Using PBE in GPAW 26.7.0, we calculate the ionisation energy of 11 sheets that contain bismuth one by one until one reaches 7.293 eV, within 0.050 eV. Values of the band gap for all candidates, known from earlier calculations, are given here.

```
candidate     band gap (eV)
GeBiSbTe3Se             0.7
Bi3SbTe2Se4             0.9
Bi4Se3O3                0.7
Bi2Sb2SeS5              0.8
Bi4Sb2Te3Se6            0.9
MnBi2Se4                0.6
Bi4TeS5                 1.0
Bi6TeSe3S5              1.0
BiBr3                   3.0
SnBi2Te4                0.7
MnBiSbSe4               0.3
```

Earlier data on sheets that contain bismuth show a tendency that helps here. Those with a larger band gap mostly also have a higher ionisation energy, and the next candidate is chosen accordingly. For Bi6TeSe3S5, the first candidate, the calculated ionisation energy is 5.995 eV. Because this is too low, we try BiBr3, which has a larger band gap (3.0 eV), and obtain 7.276 eV. This crystal is the one that was looked for, so the search ends here.